For 10 crystals of space group C2/m that contain tellurium, the band gap is computed candidate by candidate with PBEsol in SIESTA 5.4.2 until one reaches 0.516 eV within 0.020 eV.

Previously calculated mean nearest-neighbour distances for all candidates are as follows.

```
candidate    mean nearest-neighbour distance (Å)
Mg3Te2Se                                  2.8498
MgSn2Pb3Te6                               3.1064
SnPb4Te4S                                 3.0773
Hg2Sn2Te3Se                               2.9729
Rh3Te4                                    2.6613
SnPb3Te2Se2                               3.0841
Sn4TeSe2S                                 2.9690
Cd2Sn2Te3Se                               2.9706
SnPb4Te5                                  3.1998
Sr2TaAlTe6                                2.8614
```

Candidates are ordered using a trend found earlier for crystals of space group C2/m that contain tellurium, in which a larger mean nearest-neighbour distance mostly goes with a larger band gap.

1. For Cd2Sn2Te3Se, the first candidate, the calculated band gap is 0.000 eV.
2. The value falls short of the target. SnPb4Te5, whose mean nearest-neighbour distance is larger at 3.1998 Å, is calculated next. It gives 0.529 eV.

This is the crystal that was sought, and the search ends.